The aim is a pressure of -4.95 GPa for SnTe (rock salt), within 0.30 GPa, by changing the isotropic strain. Each setting was calculated with PBE, using the unnamed code. Since the calculations can only be done at -1.05, +0.17, +1.05, +1.17, +2.96 and +5.85 %, the question really comes down to which of these settings gets closest.

A first run at +0.17 % gives -0.20 GPa. The current result is too high, and compressing the lattice raises the pressure. Putting those two together, the next setting to try was +1.17 %. It gave -1.30 GPa.

The last two points, joined by a straight line, hit the target at about +4.49 %. The nearest setting to that is +5.85 %, which comes out at -4.74 GPa. That is within the tolerance, so the search stops here.